Selecting among crystals of the CsCl type by lattice parameter a

Out of 9 crystals of the CsCl type, one with a lattice parameter a of 3.4149 Å is wanted, within 0.0200 Å. The lattice parameter a of each candidate is calculated separately, with optB86b-vdW in VASP 6.6.1.

The table below lists the mean atomic mass of each candidate, which is already known.

| candidate | mean atomic mass (u) |
|---|---|
| CaPd | 73 |
| MgAg | 66 |
| ZnFe | 61 |
| MgPd | 65 |
| MnPd | 81 |
| FePd | 81 |
| AlRu | 64 |
| BePd | 58 |
| YRh | 96 |

Since earlier results for crystals of the CsCl type mostly pair a higher mean atomic mass with a larger lattice parameter a, the mean atomic mass of each candidate serves as a guide to its lattice parameter a. Starting with ZnFe, the calculated lattice parameter a is 2.8983 Å. That is too low. A candidate with a higher mean atomic mass is needed, so YRh (96 u) comes next and gives 3.4017 Å. This is the crystal the search was looking for.